Suppose we need a minimum optical phonon frequency of 53 cm⁻¹, within 3 cm⁻¹, and have 9 crystals that contain copper to choose from. Using PET-OMat-S in UPET, we calculate the minimum optical phonon frequency of one candidate after another. The table below lists the bulk modulus of every candidate, taken from earlier calculations.

\begin{tabular}{lrr}
\hline
candidate & structure & bulk modulus (GPa) \\
\hline
CuAgIr & P3m1 & 174.5 \\
Cu2GeTeS2 & Imm2 & 63.5 \\
HfAlCu2 & P4mm & 123.9 \\
Al4CuAu & I422 & 97.8 \\
CoCu2Ag & P4/mmm & 132.2 \\
Mg3Cu3Sb4 & P-43m & 50.8 \\
Lu2Ga8Cu & P4/mmm & 71.3 \\
CuAuI2 & R3m & 35.3 \\
InCuAu2 & I4/mmm & 104.8 \\
\hline
\end{tabular}

We can use a trend from earlier results: in crystals that contain copper, a higher bulk modulus usually comes with a higher minimum optical phonon frequency.

First comes Mg3Cu3Sb4: 11 cm⁻¹.

That is too low, so the next crystal should have a higher bulk modulus: InCuAu2, with 104.8 GPa. It gives 56 cm⁻¹.

This is the crystal we were looking for.